Search over biaxial strain in the (110) plane for MgZnTe2 (P-4m2). Target band gap: 1.30 eV ± 0.01 eV. Method PBE, program CP2K 2026.2. We can compute at 0, +0.8, +1.6 and +2.4 %, and at no setting in between.

The first calculation, at +1.6 %, returns 1.17 eV.

The value falls short of the target. A probe at 0 % returns 1.30 eV.

That meets the target of 1.30 eV within tolerance. Search closed after two runs.